To find out which strain along [0001] under uniaxial stress brought the volume per atom of ZrSn3S8 (R-3m) to 24.42 Å³ (within 0.04 Å³), I did a series of calculations in UPET with PET-OMat-S. The set of settings open to calculation was 0, +1.2, +2.4 and +3.6 %, and nothing else.

The starting point was +3.6 %, and the run there gave 24.98 Å³. The result so far was too high, and stretching a crystal usually gives it more volume. That pointed to +2.4 % as the next setting, which gave 24.76 Å³.

A straight line through the last two runs reached the target at about +0.5 %. The nearest available setting was 0 %, which gave 24.35 Å³. Since the target fell between the values at 0 % and +2.4 %, I tried +1.2 %, which lies in between. That gave 24.54 Å³. I stopped once it was clear that no setting would work. 0 % and +1.2 % are neighbours, and their results enclosed 24.42 Å³, but neither came within the tolerance. A straight line through the two results crosses the target at about +0.4 %. The closest actual result was 24.35 Å³, for 0 %.